## Selecting among crystals that contain titanium by shear modulus

Among 11 crystals that contain titanium, one with a shear modulus of 149 GPa, to within 6 GPa, is sought. Each candidate is calculated in turn with PET-OMAD-S in UPET. The table lists the formation energy of each candidate from earlier calculations.

\begin{tabular}{lr}
\hline
candidate & formation energy (eV/atom) \\
\hline
TiSn3Se4S4 (Cm) & -0.5715 \\
Ti3Nb2N5 (I4/mmm) & -1.6509 \\
TiAlWC (P6\_3mc) & -0.5137 \\
Ti3TaSi4 (Pm) & -0.7914 \\
Ti3TaGe2 (I4mm) & -0.5900 \\
HfTi4CN4 (R3m) & -1.7623 \\
HfTi (P4/mmm) & 0.0771 \\
Ti3CN2 (C2/c) & -1.6674 \\
Zr2Hf2Ti3N7 (R3m) & -1.9267 \\
BaTiAg2Sb4 (P4mm) & -0.3446 \\
Ti2WMoSi4 (Pmm2) & -0.4217 \\
\hline
\end{tabular}

The choice among crystals that contain titanium is guided by earlier results. Within crystals that contain titanium, a higher formation energy mostly comes with a lower shear modulus.

1. Ti3TaSi4 comes first and gives a shear modulus of 102 GPa.
2. This is too low, so a crystal with a lower formation energy is next: Ti3Nb2N5, at -1.6509 eV/atom. It gives 150 GPa.

This crystal satisfies the target, and no further candidates are needed.